The aim is to find the strain along [110] under uniaxial stress giving Si5Ge2C3 (I-4m2) a mean nearest-neighbour distance of 2.0685 Å, accurate to 0.0007 Å. Each run is a PBE calculation in VASP. Any answer must be taken from the settings that can actually be run, which are 0, +0.75, +1.5 and +2.25 %.

The first run, at +1.5 %, gives 2.0672 Å. The current value is too low. It is known that stretching a crystal usually moves its atoms apart, so +2.25 % is the sensible next step. The run at +2.25 % gives 2.0706 Å. Between the neighbouring settings +1.5 % and +2.25 % the result crosses 2.0685 Å, but neither run is within the tolerance, so no available setting will do. The closest result is 2.0672 Å, from +1.5 %. A linear estimate places the target at about +1.79 %.